At which biaxial strain in the (0001) plane does the mean nearest-neighbour distance of ZrSnSe3S (P3m1) reach 2.6749 Å, within 0.0010 Å? I answer this question with PBE+D3(BJ) calculations in GPAW 26.7.0. I can only run the calculation at the following settings: -1, 0, +1 and +2 %.

The first run, at 0 %, gives 2.6566 Å. My result is too low at this point. Since stretching a crystal usually moves its atoms apart, the next setting should be +1 %. It gives 2.6656 Å.

If I draw a straight line through the last two results, it meets the target near +2.0 %. I run the closest available setting, +2 %, and obtain 2.6746 Å. The result is close enough to the target, so I end the search after three runs.